The pressure at which the lattice parameter b of TaInN2O (C2/m) reaches 7.846 Å, within 0.009 Å, is sought. It is determined by calculations with PET-OMat-S in UPET. Runs are limited to the following settings: 0, 3, 6 and 12 GPa.

Starting at 3 GPa, the calculation yields 7.891 Å. A value that is too high has been obtained up to this point. Given that pressure usually shortens the lattice parameters, the next run is made at 6 GPa. The result is 7.846 Å. The target of 7.846 Å is thus reached within the tolerance, and the search ends here.